## Finding the biaxial strain in its plane that gives PtSe2 (single layer) a chosen electron affinity

In this search, the setting that changes is the biaxial strain in its plane, and the goal is an electron affinity of 4.40 eV for PtSe2 (single layer), within 0.01 eV. All runs use PBEsol in GPAW 26.7.0. It helps to keep in mind that the calculations cover just -0.75, 0, +0.75 and +1.5 %, and nothing beyond these settings.

Starting at 0 %, the calculation returns 4.36 eV. The value is below the target, but from one run we cannot yet tell which way the setting should change. A second run at +1.5 % gives 4.43 eV. A straight line through the last two runs reaches the target at about +0.86 %. The nearest available setting is +0.75 %, which gives 4.40 eV. The target of 4.40 eV has now been reached closely enough, and the search finishes after three runs.